Which of 9 selenium vacancies has a defect formation energy of 1.537 eV within 0.040 eV is determined by rVV10 calculations in the unnamed code, one candidate at a time. The table lists the maximum shift of a host atom of the candidates, taken from earlier calculations.

```
candidate    crystal structure                                                                               defect  max. shift of a host atom (Å)
Ge3SnSe3S                   Pm                                           Se vacancy (site 3 of 3), cell of 31 atoms                            0.5
GeSe                      Pnma                  Se vacancy, +2% biaxial strain in the (100) plane, cell of 31 atoms                            0.5
GeSb2Te2Se2                R3m                                           Se vacancy (6-fold site), cell of 27 atoms                            0.1
Ge7SnSe7S                   Pm                                           Se vacancy (site 4 of 7), cell of 31 atoms                            0.8
GaIn3Se4                    Cm  Se vacancy (site 1 of 4), +1% biaxial strain in the (10-10) plane, cell of 31 atoms                            0.7
Mo2TeSeS2                 P3m1                                           Se vacancy (site 2 of 2), cell of 35 atoms                            0.1
Mo4Te5Se3                   Cm                                           Se vacancy (site 2 of 3), cell of 23 atoms                            0.1
Ge8Te3Se3S2                 Pm                                           Se vacancy (site 2 of 3), cell of 31 atoms                            0.5
NbW3Se8                   Pmm2                                           Se vacancy (site 1 of 4), cell of 23 atoms                            0.3
```

The choice is guided by earlier results for selenium vacancies: where the maximum shift of a host atom is larger, the defect formation energy is mostly lower.

We start with the Se vacancy in Ge8Te3Se3S2, which gives 2.177 eV.

This is too high, so a crystal with a larger maximum shift of a host atom is next: the Se vacancy in Ge7SnSe7S, at 0.8 Å. It gives 1.511 eV.

The result is within tolerance, and the search ends with this crystal after two runs.